I go through 13 crystals that contain sulfur one by one, calculating the band gap with PBE0 in the unnamed plane-wave code, until one is within 0.030 eV of 1.956 eV. I did not relax the structures with the method used for these numbers. They were relaxed with PBE+D3(BJ) first. The mean atomic mass of each candidate, known before the search:

| candidate | mean atomic mass (u) |
|---|---|
| In4Se3S (R3m) | 91 |
| In4TeSeS2 (P3m1) | 91 |
| W2SeS3 (Cm) | 90 |
| SiSnS4 (P-4m2) | 46 |
| Mo4TeSe4S3 (Cm) | 77 |
| Ti3Si4SnS16 (I-4m2) | 37 |
| In4SeS3 (R3m) | 79 |
| TiSiS4 (P-4m2) | 34 |
| ZrHf2PtS8 (P-1) | 75 |
| SnSeS (P2/m) | 77 |
| Ga4TeSeS2 (P3m1) | 69 |
| InS (R3m) | 73 |
| WS2 (R3m) | 83 |

Among crystals that contain sulfur, a higher mean atomic mass has mostly gone with a smaller band gap in earlier results, so I let the mean atomic mass guide my choice.

I start with TiSiS4: 2.287 eV. The result is too high. Next is SiSnS4, with a mean atomic mass of 46 u, which is higher. It gives 3.070 eV. The result for SiSnS4 moved away from the target, against the rule of thumb, so mean atomic mass is not all that counts. I carry on. Since the value is too high, I pick In4Se3S, whose mean atomic mass is higher at 91 u. Result: 1.618 eV. That is below the target. I move to a lower mean atomic mass and take ZrHf2PtS8 (75 u), which gives 1.943 eV. That is the one. I stop here.